The question was at which share of O replaced by N the lattice parameter b of TiNbO4 (Imm2) comes to 6.12 Å, within 0.01 Å. I answered it by calculations with r2SCAN in VASP. The calculations can only be carried out at 0, 6.25, 12.5 and 25 %, so the answer is limited to these settings.

The first run, at 6.25 %, gave 6.15 Å. Since the value was too high and the direction was not yet known, I made a second run at 12.5 %, obtaining 6.17 Å. The last step went the wrong way, so the next run was on the other side, at 0 %. It gave 6.11 Å. As this is within the tolerance, no further runs were needed. The search took three runs in total. Interpolating between the runs, exactly 6.12 Å would be reached at about 1.56 %.